Searching among crystals that contain niobium for a prescribed degree of spin polarisation near the Fermi level

This search targets a degree of spin polarisation near the Fermi level of 23.25 %, within 1.00 %, among 8 crystals that contain niobium. Each candidate is calculated separately with LDA in GPAW. The mean atomic mass of each candidate is already known and listed below.

| candidate | structure | mean atomic mass (u) |
|---|---|---|
| TaNbCrC3 | I4mm | 60.3 |
| NbCoNiIr | Pmmm | 100.7 |
| NbVTeS3 | P3m1 | 61.3 |
| TaNbCrC3 | P3m1 | 60.3 |
| NbAlCo2 | Heusler | 59.4 |
| NbCo2Pt | Heusler | 101.5 |
| HfTiNbO6 | P3m1 | 46.1 |
| NbAlCo6 | P4/mmm | 59.2 |

For crystals that contain niobium, a lower degree of spin polarisation near the Fermi level has mostly been found together with a higher mean atomic mass, and the selection relies on this.

1. We start with NbAlCo2, which gives 2.51 %.
2. Too low: the next candidate needs a lower mean atomic mass. HfTiNbO6, at 46.1 u, yields 79.46 %.
3. The last two results, joined by a straight line, point to a mean atomic mass of roughly 55.8 u. NbAlCo6, with 59.2 u, is nearest among those left and returns 22.88 %.

With the target of 23.25 % met, this crystal is the one sought, found after three runs.